Solving for the share of Ga replaced by Al at which Nb3Ga3N8 (P-6) reaches a target formation energy

At which share of Ga replaced by Al does the formation energy of Nb3Ga3N8 (P-6) come to -1.02 eV/atom, within 0.03 eV/atom? We answer this with LDA calculations in Quantum ESPRESSO 7.5. The available settings are 0, 33.3, 66.7 and 100 %. No others can be used.

At 33.3 %, the first run yields -0.93 eV/atom. The result exceeds the target. We need a second point to see the trend. At 100 %, the value is -1.21 eV/atom. The linear estimate from the last two runs is about 55 %. We run the nearest setting, 66.7 %. The result is -1.07 eV/atom. The settings 33.3 % and 66.7 % are neighbours. The target -1.02 eV/atom lies between their results. Neither result is within the tolerance. The closest is 66.7 %, with -1.07 eV/atom. A straight line between the two results reaches the target at about 55 %.